Problem: at which share of Ir replaced by Rh does the lattice parameter c of Co3Ir (P-6m2) reach 8.143 Å, within 0.001 Å? We answer this with calculations using PET-OMat-S in UPET 0.3.1. Only the settings 0, 33.3, 66.7 and 100 % are available for the calculations.

We begin at 0 %. The result is 8.138 Å. A first result below the target at the outermost setting leaves only one direction open. The search therefore turns to 66.7 % and finds 8.143 Å. This lies within the tolerance, so we are done.